Which biaxial strain in the (001) plane brings the mean nearest-neighbour distance of Mg4CoNiIr10B4 (P4/m) to 2.272 Å, give or take 0.002 Å? The answer comes from PBEsol calculations in the unnamed code. At present, the runs are limited to -3.6, -2.4, -1.2 and 0 %.

The search opens with a run at -2.4 %, which gives 2.257 Å.

The value so far is too low. Since stretching a crystal usually moves its atoms apart, the next run uses 0 %, which gives 2.276 Å.

The runs at -2.4 % and 0 % enclose the target. At -1.2 %, between them, the result is 2.266 Å.

Although the target of 2.272 Å lies between the results for -1.2 % and 0 %, no available setting reaches it within the tolerance. These two settings are neighbours. The closest result belongs to 0 %, at 2.276 Å, and interpolating linearly gives about -0.5 % for the target.